Which of 13 single layers has an electron affinity of 5.03 eV, within 0.07 eV? We calculate the electron affinity for one candidate at a time. Each run uses PBE+D3(BJ) in the unnamed code. We start from known values. The table shows the band gap of each candidate, taken from earlier calculations.

<table>
<tr><th>candidate</th><th>band gap (eV)</th></tr>
<tr><td>In2SeS</td><td>1.7</td></tr>
<tr><td>Bi4Sb2Te9</td><td>0.9</td></tr>
<tr><td>BiSb3Te4Se2</td><td>0.7</td></tr>
<tr><td>IrBr3</td><td>1.8</td></tr>
<tr><td>Bi2Sb4Te9</td><td>0.8</td></tr>
<tr><td>Ga3SeS2</td><td>2.2</td></tr>
<tr><td>Hf2Se3S</td><td>0.6</td></tr>
<tr><td>MgAu2SiS4</td><td>1.9</td></tr>
<tr><td>LiHO</td><td>3.9</td></tr>
<tr><td>CaCdBr4</td><td>3.4</td></tr>
<tr><td>ZrHf2S6</td><td>1.1</td></tr>
<tr><td>ZrSe3</td><td>0.3</td></tr>
<tr><td>Sb2TeSeS</td><td>0.9</td></tr>
</table>

Earlier data on single layers help here. In these, the electron affinity is mostly smaller where the band gap is larger. This tells us which candidate to try.

We begin with IrBr3, which gives 3.92 eV.

Too low. We move to a smaller band gap and choose Hf2Se3S (0.6 eV). The result is 5.05 eV.

The tolerance is met. We have found the crystal we were looking for.